Which biaxial strain in the (0001) plane brings the strain normal to the plane of Ni3N (P6_322) to 2.57 %? We accept anything within 0.20 %. To find out, we run PET-OMat-S in UPET 0.3.1. There are runs at -2, -1, +1 and +2 %. Those are the only settings we can use.

We start at -1 %. The result is 1.24 %. Right now we are too low. From physics, a crystal that is stretched in a plane usually gets thinner across it. So the next run should use -2 %. That run gives 2.52 %. This meets the target 2.57 % within the tolerance. No more runs are needed.